The in-plane stress of Sr2ZnN2 (I4/mmm) is to be brought to -1.726 GPa, within 0.300 GPa, by adjusting the biaxial strain in the (100) plane. All runs use PBEsol in VASP. The admissible settings are limited to -2, -1, +1 and +2 %.

The run at +1 % returns 1.683 GPa. At this stage the result is too high. It is known that more stretching needs more tensile stress. The search therefore moves to -1 %, where the value is -1.757 GPa. The target is thereby reached within the tolerance, which ends the search after a total of two runs.